Finding a crystal with a set formation energy among crystals that contain tin

Question: which of 12 crystals that contain tin reaches a formation energy of -2.651 eV/atom, within 0.100 eV/atom? I compute candidates one by one using MACE-MPA-0 in MACE 0.3.16. For each candidate, the mean nearest-neighbour distance is already known from earlier calculations:

```
candidate       structure  mean nearest-neighbour distance (Å)
Ag2Sn        antifluorite                               2.8451
Zn2GeSnO6            Ima2                               1.8668
Mg3Sn            P6_3/mmc                               3.1565
CsLaSn2O6           I-42m                               2.2331
ZnAu2SnS4           I-42m                               2.4268
LaCeCu2Sn2          P-3m1                               2.8707
Mg3Hf4SnO12          Im-3                               2.1111
AuPdSn2             P-3m1                               2.7831
Ta2Sn2O7            Fd-3m                               2.0964
HfSiSnO6               P2                               1.7687
Hf3SnO8             Pm-3m                               2.2022
AuPd2Sn             P-6m2                               2.7446
```

Within crystals that contain tin, earlier results link a larger mean nearest-neighbour distance to a higher formation energy in most cases. I let this steer the search. My first run is for CsLaSn2O6. The formation energy is -2.103 eV/atom. The result is above the target. Next is Ta2Sn2O7, whose mean nearest-neighbour distance is smaller at 2.0964 Å. It gives -2.401 eV/atom. A linear estimate places the target at about 1.9817 Å in mean nearest-neighbour distance. Among the remaining crystals, Zn2GeSnO6 (1.8668 Å) is nearest. Its result is -1.602 eV/atom. Against the rule of thumb, Zn2GeSnO6 moved the value away from the target. The mean nearest-neighbour distance does not decide everything. Since the value lies above the target, the search moves to a smaller mean nearest-neighbour distance and takes HfSiSnO6 (1.7687 Å), which yields -2.599 eV/atom. That puts it within the tolerance of the target, so this is the crystal sought, found after four runs.